# A worked search: density across crystals with the Heusler structure that contain silicon

Which of 9 crystals with the Heusler structure that contain silicon has a density of 10.59 g/cm³, to within 0.20 g/cm³? We calculate the density for one candidate at a time, using r2SCAN in VASP.

Before we start, here is the mean atomic mass of each candidate, which is known in advance.

| candidate | mean atomic mass (u) |
|---|---|
| Ni2AgSi | 63.3 |
| Ni2AuSi | 85.6 |
| LiNi2Si | 38.1 |
| Ru2SiGe | 75.7 |
| Zn2FeSi | 53.7 |
| Ni2SiGe | 54.5 |
| Ni2CuSi | 52.3 |
| RuWSi2 | 85.3 |
| MnAg2Si | 74.7 |

For crystals with the Heusler structure that contain silicon, earlier results suggest that the density is mostly higher where the mean atomic mass is higher. This is our guide in choosing the next candidate. We begin with Ru2SiGe, which gives a density of 9.63 g/cm³. Too low. Following the rule of thumb, we move to a higher mean atomic mass and try RuWSi2 (85.3 u), which gives 10.72 g/cm³. The result is near enough to 10.59 g/cm³, and this crystal is the one we wanted.